## Search over volume per atom for the pressure of SnTe (zinc blende)

The aim is the volume per atom at which SnTe (zinc blende) has a pressure of 19.7 GPa, within 3.0 GPa. Runs with LDA in the unnamed code are used to find it. Runs are available only at 23.517, 30.318, 34.39, 40.961, 41.556, 44.265, 45.207, 46.036, 46.149, 47.089, 48.034 and 49.916 Å³.

A first calculation at 46.036 Å³ yields −1.7 GPa. It is known that a smaller volume means a higher pressure. The value so far being too low, 45.207 Å³ was chosen next and gave −1.3 GPa. Since the target was not yet reached, the search goes further to 44.265 Å³, which gives −0.8 GPa. Continuing in the same direction, the next run at 40.961 Å³ gives 0.3 GPa. The last step went the right way but not far enough, so the next run is at 34.39 Å³. It gives 10.0 GPa. By a straight line through the two latest values, the target lies at about 27.82 Å³. At 30.318 Å³, the nearest setting, the result is 20.0 GPa. The value is close enough to the target, so no further run is needed. The search took six runs.